The question was which of 12 crystals that contain fluorine has a volume per atom of 22.55 Å³, within 0.40 Å³. We calculated the volume per atom for one candidate at a time with WC in GPAW.

The table below gives the known mean atomic mass of each candidate.

```
candidate                 mean atomic mass (u)
TlF (CsCl type)                          111.7
NaF (rock salt)                           21.0
HfSF2 (P4/mmm)                            62.1
Rb2KBiF6 (Fm-3m)                          53.3
LiF (rock salt)                           13.0
SrBrF (P4/nmm)                            62.2
CuSnPF (P4/mmm)                           58.1
Cd2HgF6 (P-3m1)                           59.9
SrIF (P4/nmm)                             77.8
TiSF2 (P4/mmm)                            29.5
KZnF3 (cubic perovskite)                  32.3
PbF3 (Fm-3m)                              66.0
```

For crystals that contain fluorine, earlier results indicated that the volume per atom is mostly larger where the mean atomic mass is higher. The choice was guided by this. The first candidate was SrIF, and its volume per atom came out as 26.02 Å³. This was too high, so a crystal with a lower mean atomic mass came next: CuSnPF, whose mean atomic mass is 58.1 u. It gave 16.90 Å³. Joining the last two results by a straight line gave a mean atomic mass of about 70.3 u. We took PbF3, the nearest remaining candidate at 66.0 u, and got 22.31 Å³. This was the crystal we were looking for, so the search ended after three runs.